**Picking out one of the crystals of space group P3m1 that contain oxygen by its minimum optical phonon frequency**

Which of these 8 crystals of space group P3m1 that contain oxygen has a minimum optical phonon frequency of 116.96 cm⁻¹, within 3.00 cm⁻¹? I calculated the minimum optical phonon frequency one candidate at a time with SevenNet-l3i5+D3(BJ) in SevenNet 0.13.0. Here is the known mean atomic mass for every candidate:

```
candidate  mean atomic mass (u)
LaAgTeO                      98
LaAgSeO                      85
LaYO3                        55
LaAgSO                       74
LaLuO3                       72
CaZrO3                       36
LaScO3                       46
LuYO3                        62
```

The choice leans on earlier results for crystals of space group P3m1 that contain oxygen, where a higher mean atomic mass has mostly meant a lower minimum optical phonon frequency.

The first run is for LaAgTeO: 49.18 cm⁻¹. Too low. Going to a lower mean atomic mass, I picked LuYO3 (62 u), which gives 115.86 cm⁻¹. So LuYO3 it is, with 115.86 cm⁻¹, close enough to 116.96 cm⁻¹. That took two runs.